Which of these 10 crystals that contain scandium reaches a minimum direct gap of 1.07 eV (within 0.08 eV)? We check one candidate after another with rev-vdW-DF2 calculations in Quantum ESPRESSO 7.5. Earlier calculations give the formation energy for each candidate:

| candidate | structure | formation energy (eV/atom) |
|---|---|---|
| Sc3AlB2N6 | Amm2 | −0.8243 |
| Sc2GeSb2Te7 | P-3m1 | −0.5752 |
| ScSbSe3 | R3m | −0.9808 |
| ScNbF8 | Amm2 | −3.4444 |
| ScB2N3 | R-3c | −1.1443 |
| Sc2Ge2Se2S3 | P3m1 | −1.1685 |
| ScSbTe2Se | R3m | −0.7839 |
| Sc3GeSbSe7 | P3m1 | −1.1518 |
| ScBN2 | R3m | −0.8312 |
| ScBN2 | Cm | −1.2384 |

In earlier results for crystals that contain scandium, the crystals with a smaller minimum direct gap were mostly the ones with a higher formation energy, so we use the formation energy to guide the search.

1. First up is Sc3GeSbSe7, with a minimum direct gap of 0.95 eV.
2. Since that falls short, we go for a lower formation energy. ScBN2 (Cm), with a formation energy of −1.2384 eV/atom, gives 1.13 eV.

This is close enough to the target of 1.07 eV, so the search ends with this crystal after two runs.